## Adjusting isotropic strain to set the volume per atom of PbS (rock salt)

The aim is to find the isotropic strain at which the volume per atom of PbS (rock salt) equals 29.22 Å³ to within 0.20 Å³. Calculations were performed with PBE in the unnamed plane-wave code. The computed settings are restricted to -3, -2.5, -2, -1.5, -1, -0.5, 0, +0.5, +1, +1.5, +2, +2.5 and +3 %.

The first run, at 0 %, gives 27.12 Å³. It is known that a stretched lattice has more volume per atom. As the value so far is too low, the next run used +1 % and yielded 27.94 Å³.

From a straight line through the previous two runs, the target is expected at about +2.56 %. The next run was therefore made at +2.5 % and gives 29.21 Å³. The result agrees with the target of 29.22 Å³ within the tolerance, so no further runs were made.

All runs are summarized in the table below, in the sequence in which they were carried out.

\begin{tabular}{lr}
\hline
strain (\%) & volume per atom (Å³) \\
\hline
0 & 27.12 \\
1 & 27.94 \\
2.5 & 29.21 \\
\hline
\end{tabular}